Aim of these runs: find the share of S replaced by Se at which the lattice parameter a of CdS (zinc blende) comes to 6.0016 Å within 0.0100 Å. Method: PET-MAD-S 1.6+D3(BJ), program: UPET 0.3.1. The settings available to me are 0, 25, 50, 75 and 100 %, and no others.

First run at 0 %: 5.8468 Å. Result of the first run too low, and that run used the extreme setting at its end of the range. So I can only move one way. 25 % gives 5.9088 Å. Closer, but not there yet. I go on to 50 %, which gives 5.9713 Å. Right direction, too small a step. Next run at 100 %: 6.0997 Å. The results at 50 % and 100 % bracket the target. I try 75 %, in between, and get 6.0349 Å. Neither 50 % nor 75 % gets within the tolerance of the target, although 6.0016 Å lies between their results and no setting lies between them. I record 50 % as closest, at 5.9713 Å. By linear interpolation, 6.0016 Å would be reached at about 62 %.